This search runs through 14 crystals of space group C2/m one by one. It stops at a maximum zone-centre phonon frequency without LO shift of 236 cm⁻¹, within 20 cm⁻¹. All calculations use MACE-MPA-0 in MACE 0.3.16.

Earlier calculations give the mean nearest-neighbour distance of each candidate:

```
candidate   mean nearest-neighbour distance (Å)
Ti3Cr2N5                                  2.035
La2AlRuO6                                 2.030
GaIn2Cu3O6                                1.928
Mg3Zn2Se5                                 2.702
Sc3AlIn2N6                                2.186
CaHfRu4Ge4                                2.546
ScAlCu2O4                                 1.895
In3AuSn4                                  2.967
ZrW5N6                                    2.099
Y3Sc2InN6                                 2.312
Zr4Nb2N3                                  2.238
Ni3Ag2Sn2                                 2.593
Co5NiIr2                                  2.559
Li2ScBiS4                                 2.643
```

Earlier results for crystals of space group C2/m show a trend. Those with a larger mean nearest-neighbour distance mostly have a lower maximum zone-centre phonon frequency without LO shift. This guides the choice. The opening candidate, Li2ScBiS4, yields 299 cm⁻¹. The result is too high. Next is Mg3Zn2Se5, with a larger mean nearest-neighbour distance (2.702 Å). It gives 249 cm⁻¹. This crystal meets the target of 236 cm⁻¹. The search stops.